The task in this exercise is to find the thickness of a hydrogen-capped film with (110) faces that brings the electron affinity of SiC (zinc blende) to 3.28 eV, to within 0.04 eV, using PBEsol+D3 as implemented in GPAW. Before these calculations, all structures were relaxed with a different method, PBEsol. Calculations are available only at the following settings: 6.2, 9.2, 12.3 and 15.4 Å.

The first run, at 15.4 Å, gives 3.38 eV. Our first choice was an extreme setting, and it produced a value that is too high. Only one side of the range is left to search. Running 12.3 Å gives 3.26 eV. With this result inside the tolerance, the search ends after two runs.